# Na2Se (antifluorite): strain along [001] under uniaxial stress required for a target volume per atom

The volume per atom of Na2Se (antifluorite) is to be brought to 26.468 Å³ (tolerance 0.020 Å³) by varying the strain along [001] under uniaxial stress. Each run uses MACE-MPA-0 in MACE 0.3.16. Only the following settings are open for runs: -2, -1, 0, +1 and +2 %.

Run 1, at -1 %, gives 26.589 Å³.

Current value: too high. Since stretching a crystal usually gives it more volume, the next setting is -2 %. Result: 26.466 Å³.

That meets the target 26.468 Å³ within tolerance. Search stopped after two runs.

Interpolation between runs puts exactly 26.468 Å³ at about -1.98 %.